This study searches for the pressure that brings the lattice parameter a of MgSn5O6 (P4mm) to 3.771 Å, to within 0.004 Å, using r2SCAN+D3(BJ) calculations in VASP. Runs can be performed at 0, 2, 4, 6 and 8 GPa, and at no settings in between.

The search begins at 0 GPa, with a result of 3.820 Å.

At this point the result is too high. It is known that pressure usually shortens the lattice parameters. This points the search toward 2 GPa, where the value is 3.801 Å.

A straight line through the last two runs reaches the target at about 5.2 GPa. The nearest available setting is 6 GPa, which gives 3.769 Å.

Since this falls within the tolerance, the search is finished.